### Finding the strain along [11-20] under uniaxial stress that gives V3Ga3N8 (P-6) the wanted transverse strain

We want to find the strain along [11-20] under uniaxial stress at which V3Ga3N8 (P-6) has a transverse strain of -0.63 %, within 0.06 %. The runs are done with PBEsol in the unnamed code. Keep in mind that calculations are available only at -1.6, -0.8, +0.8 and +1.6 %, so the answer has to be one of these settings.

At +0.8 %, the first calculation yields -0.30 %. So far the result is too high. Recall that a crystal that is stretched in one direction usually shrinks across it. Following that, we try +1.6 % next and obtain -0.61 %. That is within the tolerance, which ends the search after two runs.